At what pressure does the volume per atom of La2ScFeSe6 (Fm-3m) reach 22.71 Å³, within 0.05 Å³? Calculations with CHGNet 0.3.0 in the chgnet package are used to answer this. Calculations are available at the following settings only: 0, 1, 2 and 3 GPa.

The first calculation, at 0 GPa, yields 23.20 Å³. The last value was too high, and pressure lowers the volume per atom. Accordingly, 2 GPa is tried next and yields 22.30 Å³. Drawing a straight line through the two latest results gives roughly 1.1 GPa. The run is made at 1 GPa, the nearest available, and returns 22.74 Å³. The search concludes at 1 GPa, where the value of 22.74 Å³ satisfies the target of 22.71 Å³, after three runs.